Choosing the biaxial strain in the (001) plane that gives In6AsP5 (C222) a wanted volume per atom

We look for the biaxial strain in the (001) plane at which In6AsP5 (C222) has a volume per atom of 25.58 Å³. A deviation of up to 0.03 Å³ is accepted. The calculations use r2SCAN in the unnamed plane-wave code. We can run calculations at the following settings only: -2.4, -1.6, -0.8 and 0 %.

The search starts at 0 %. The result is 26.19 Å³. At this point the value is too high. The relevant fact is that stretching a crystal usually gives it more volume. This points to −1.6 % as the next setting. The run gives 25.80 Å³. By a linear estimate, the target lies at about −2.50 %. We take the nearest available setting, −2.4 %. The result is 25.59 Å³. That meets the target of 25.58 Å³. No further runs are needed.